Using PET-OMAD-S in UPET, runs at several settings of strain along [0001] under uniaxial stress are made until the mean nearest-neighbour distance of AlGaSbAs (R3m) lies within 0.0005 Å of 2.5167 Å. The setting must be one of 0, +0.5, +1 and +1.5 %, as no other runs are possible.

To begin, 0 % is tried, giving 2.5060 Å. Next step: +1 %, chosen because the value is too low and stretching a crystal usually moves its atoms apart. This run gives 2.5130 Å. By a linear estimate from the last two runs, the target lies near +1.53 %. The closest setting available, +1.5 %, gives 2.5165 Å. That result is close enough to the target of 2.5167 Å, and the search stops after three runs.

Below is a summary of all runs, kept in the order in which they were performed.

| strain (%) | mean nearest-neighbour distance (Å) |
|---|---|
| 0 | 2.5060 |
| 1 | 2.5130 |
| 1.5 | 2.5165 |